# Adjustment of strain along [001] under uniaxial stress for a prescribed uniaxial stress of Nb3Ga (Pm-3n)

Sought: the strain along [001] under uniaxial stress that gives Nb3Ga (Pm-3n) a uniaxial stress of 5.0 GPa, within 0.6 GPa. All runs were made with PET-OMAD-S in UPET. No settings other than -3, -1.5, +1.5 and +3 % were considered in the calculations.

At -3 %, the first run yields -6.4 GPa. The next run used -1.5 %, which gave -2.9 GPa. This setting was chosen on the side indicated by physics, since more stretching needs more tensile stress and the preceding value was too low. A linear estimate through the last two results gives about +1.9 %. The closest available setting, +1.5 %, is used next and yields 2.5 GPa. The last two runs, joined by a straight line, place the target at about +2.9 %. At +3 %, the nearest setting available, 4.6 GPa is obtained. The deviation from the target is within the tolerance. The search was therefore closed.